This search looked for the biaxial strain in the (0001) plane that gave Si2SnC3 (P3m1) a mean nearest-neighbour distance of 1.827 Å, within 0.001 Å. The mean nearest-neighbour distance was calculated with RPBE+D3, using GPAW. Because runs were possible at -3, -2, -1 and 0 % only, the search was restricted to this set of settings.

The first run, at −3 %, gave 1.821 Å. At this point the value was too low. From physics, stretching a crystal usually moves its atoms apart. Following this, −1 % was run next and gave 1.833 Å.

The last two runs, joined by a straight line, pointed to about −2.0 %. Since the nearest available setting was −2 %, the run was made there. It gave 1.827 Å. The result was within the tolerance, and the search ended here after three runs.

Every calculation mentioned so far is shown in the table below, listed in the order in which it was run.

| strain (%) | mean nearest-neighbour distance (Å) |
|---|---|
| −3 | 1.821 |
| −1 | 1.833 |
| −2 | 1.827 |